A density of 6.3 g/cm³, within 0.1 g/cm³, is the target of this search among 9 crystals of space group Pm that contain silicon. For each candidate, the density is obtained from a separate PBE calculation in VASP 6.6.1.

Known values of the mean atomic mass for the candidates are collected in the table below.

<table>
<tr><th>candidate</th><th>mean atomic mass (u)</th></tr>
<tr><td>Ti4PdPt3Si8</td><td>69.2</td></tr>
<tr><td>Pd2PtRuSi4</td><td>77.7</td></tr>
<tr><td>PtIrRu2Si4</td><td>87.7</td></tr>
<tr><td>Ni2PdRuSi2Ge2</td><td>65.8</td></tr>
<tr><td>ZrTiV2Co4Si4</td><td>49.1</td></tr>
<tr><td>Si4GePb2C5</td><td>55.0</td></tr>
<tr><td>Ti4Ni4SiGe3</td><td>56.0</td></tr>
<tr><td>Zr4Pt3RuSi4</td><td>97.0</td></tr>
<tr><td>Hf2TaNiSi4</td><td>88.6</td></tr>
</table>

The choice of candidates is guided by earlier results for crystals of space group Pm that contain silicon, in which a higher mean atomic mass mostly goes with a higher density.

The calculation of Zr4Pt3RuSi4 is carried out first and gives 9.8 g/cm³. The last result exceeds the target. A candidate with a lower mean atomic mass is therefore calculated: Si4GePb2C5 (55.0 u), which yields 6.2 g/cm³. With this result inside the tolerance, the crystal is identified as the one sought, after two runs.